The task is to find the pressure that brings the volume per atom of SrGeO3 (R32) to 11.845 Å³, within 0.060 Å³. Each run is a calculation with PBE in VASP. Runs are possible only at the settings 0, 5, 10, 15 and 20 GPa.

At 0 GPa, the calculation gives 13.246 Å³. The value so far is too high. We know that pressure lowers the volume per atom. This tells us which side to search. The next setting is 10 GPa, and it gives 12.332 Å³. From the last two points, a straight line predicts the target at roughly 15.3 GPa. We choose 15 GPa, which is closest. The result is 11.981 Å³. That step was in the right direction, but too short. The next run is at 20 GPa. It yields 11.672 Å³. Look at the neighbouring settings 15 GPa and 20 GPa. Their results bracket 11.845 Å³. Both miss the tolerance. The best available choice is 15 GPa, at 11.981 Å³. Interpolating linearly gives an estimate of about 17.2 GPa.